**Surface energy of films that contain nickel: search for a target value**

Calculations with PBE in GPAW determine the surface energy of 17 films that contain nickel, one at a time, until one comes to 0.90 J/m², within 0.07 J/m². Below is the mean nearest-neighbour distance of each candidate, taken from earlier calculations.

```
candidate        crystal structure    film  mean nearest-neighbour distance (Å)
CoNiSiGe(010)               Pmn2_1  10.6 Å                                 2.33
NiPd2IrGe2(001)              P-4m2  19.3 Å                                 2.48
Ni2Cu5(100)                   C2/m  11.9 Å                                 2.48
Ni3Sn4(001)                   C2/m  10.2 Å                                 2.57
NiPtGe2(010)                Pmc2_1  18.2 Å                                 2.42
ZnAl2Ni(100)                P2_1/m  12.4 Å                                 2.49
Ga2Ni3Sn2(001)                C2/m   4.9 Å                                 2.47
NiPdTe4(010)                  C2/m   6.0 Å                                 2.55
NiCu4Ag(010)                    Cm   5.5 Å                                 2.54
ZnNi(110)                   P4/mmm   7.7 Å                                 2.49
Cs2Ni3Se4(110)                Fmmm   8.1 Å                                 2.59
NiPd2RuGe2(001)              P-4m2  19.5 Å                                 2.48
Ni2Ge(001)                    Pnma  14.5 Å                                 2.39
Al5Ni(100)                    C2/m   6.7 Å                                 2.67
VCo2NiSi2(100)              Pmn2_1   5.4 Å                                 2.28
NiCu2(111)                fluorite  19.0 Å                                 2.36
VNi2(001)                     Immm  11.4 Å                                 2.51
```

The choice among films that contain nickel is guided by earlier results. Within films that contain nickel, a larger mean nearest-neighbour distance mostly comes with a lower surface energy.

1. First, NiPd2RuGe2(001) is calculated: 1.16 J/m².
2. With the value too high, the next candidate is VNi2(001), with a larger mean nearest-neighbour distance (2.51 Å). It yields 2.67 J/m².
3. The result for VNi2(001) moved away from the target, against the rule of thumb. So the mean nearest-neighbour distance is not all that counts, and the search goes on. With the value too high, the next candidate is Al5Ni(100), with a larger mean nearest-neighbour distance (2.67 Å). It yields 0.85 J/m².

This is the crystal that was looked for, and the search ends.